# Finding the share of Na replaced by K at which NaN3 (C2/m) reaches the wanted density

We look for the share of Na replaced by K at which NaN3 (C2/m) has a density of 1.77 g/cm³, within 0.01 g/cm³. All runs use PBEsol in GPAW 26.7.0. Only the settings 0, 33.3, 66.7 and 100 % are available for runs.

Starting at 100 % gives 1.70 g/cm³. Result of the first run: too low, at the end of the range of settings. The search therefore continues on the one remaining side, with 33.3 %, which gives 1.83 g/cm³. A straight line through the last two runs reaches the target at about 64 %. The nearest available setting, 66.7 %, gives 1.77 g/cm³. The result meets the target of 1.77 g/cm³ within tolerance, and the search is complete.